# Selection of films that contain bromine by minimum direct gap

The aim was to find which of 11 films that contain bromine had a minimum direct gap of 3.14 eV, within 0.10 eV. The minimum direct gap was calculated for one candidate at a time with PBE in GPAW. Values of the mean nearest-neighbour distance were available from earlier calculations for all candidates. They are collected in the table below.

```
candidate        crystal structure                               film  mean nearest-neighbour distance (Å)
NaAgBrCl(11-20)                R3m                              4.1 Å                                2.510
K2IBr(110)                  P4/mmm                             14.8 Å                                3.509
Li5I3Br2(110)                    –            11 Å, Br at the surface                                2.747
CuAgBr2(11-20)                 R3m                              8.4 Å                                2.480
CsGeBr3(11-20)                 R3m                              4.0 Å                                2.763
CsPbBr3(010)                  Pnma                              4.7 Å                                2.964
PbSbBrO2(100)                 I4mm                              5.9 Å                                2.359
Li2BrCl(110)                P4/mmm                             21.4 Å                                2.593
K3BrCl2(11-20)               P-6m2                              6.7 Å                                3.064
SrBr2(100)                    Pnma                             17.3 Å                                3.107
Si3Br(111)                       –  10 Å, H-capped, Br at the surface                                2.308
```

Among films that contain bromine, a larger mean nearest-neighbour distance mostly went with a larger minimum direct gap in earlier results, and the search made use of this.

PbSbBrO2(100) was taken as the first candidate. Its minimum direct gap was 1.38 eV. To raise the value, a larger mean nearest-neighbour distance was needed. Li5I3Br2(110), with a mean nearest-neighbour distance of 2.747 Å, came next and gave 3.26 eV. The value exceeded the target, so the search moved to a smaller mean nearest-neighbour distance, taking Li2BrCl(110) (2.593 Å). It gave 5.37 eV. For Li2BrCl(110), the value moved the wrong way despite the rule of thumb, which showed that the mean nearest-neighbour distance was not the only factor. The search was continued. To bring the value down, a smaller mean nearest-neighbour distance was needed. CuAgBr2(11-20), with a mean nearest-neighbour distance of 2.480 Å, came next and gave 0.99 eV. A linear estimate from the last two results placed the target near a mean nearest-neighbour distance of 2.535 Å. The closest remaining candidate was NaAgBrCl(11-20), at 2.510 Å, which gave 3.09 eV. NaAgBrCl(11-20) met the target with 3.09 eV, after five runs.